Target: volume per atom of GaNi2Sb (Pmn2_1) equal to 15.70 Å³ ± 0.01 Å³, varying the strain along [001] under uniaxial stress. Method: MACE-MPA-0, run in MACE. The set of permitted settings is restricted to -1.2, 0, +1.2 and +2.4 %.

Run 1: at -1.2 %, result 15.47 Å³. It is known that stretching a crystal usually gives it more volume. With the present value too low, the next run uses 0 % and gives 15.55 Å³. A straight line through the two most recent runs puts the target at roughly +2.2 %. The next run uses +2.4 %, the closest possible setting, and yields 15.70 Å³. The result lies within the tolerance, so the search ends here.